Using G0W0@PBE in ABINIT 10.8.3, I searched for the biaxial strain in the (0001) plane that gives HfS2 (CdI2 type) a band gap of 1.685 eV, within 0.030 eV. The crystal structures had been relaxed with PBE+D3(BJ) before these calculations. Runs were possible only at -3, -1.5, 0, +1.5 and +3 %, so the answer is limited to these settings.

The run at 0 % comes first and gives 1.812 eV. The value is too high. With only one run the direction is unknown, so I try +3 % next, which gives 2.029 eV. A straight line through the last two runs reaches the target at about -1.8 %. The nearest available setting is -1.5 %, which gives 1.682 eV. This result is within the tolerance, which ends the search after three runs.